# The share of B replaced by Al at which BN (P-6m2) reaches a chosen band gap

Using HSE06@PBE in GPAW, we calculate the band gap of BN (P-6m2) at several values of the share of B replaced by Al until it reaches 4.84 eV, within 0.10 eV. All structures had been relaxed with rVV10 before the properties were calculated with a different method. Here the available settings are 0, 25, 50, 75 and 100 %, and results exist for no others.

The first run, at 0 %, gives 5.69 eV. We started at one end of the available settings, and the value there is too high. Only the settings on the opposite side can help, so the next run uses 50 % and yields 4.30 eV. A straight line through the last two runs reaches the target at about 31 %. The nearest available setting is 25 %, which gives 4.86 eV. This is within the tolerance, so the search ends here after three runs.